# Finding the biaxial strain in the (10-10) plane that sets the in-plane stress of Na2HCl (R-3m)

This search finds the biaxial strain in the (10-10) plane for which the in-plane stress of Na2HCl (R-3m) equals 0.47 GPa within 0.05 GPa. Calculations: PBEsol, GPAW 26.7.0. The search is limited to -1, -0.5, +0.5 and +1 %. Runs at other settings are not possible.

Starting at -1 % yields -0.46 GPa. So far the result is too low. We know that more stretching needs more tensile stress. This points to +0.5 %, which gives 0.22 GPa. The linear estimate is about +1.05 %. We use +1 %, the nearest setting, and obtain 0.44 GPa. That is close enough to 0.47 GPa. The search stops after three runs.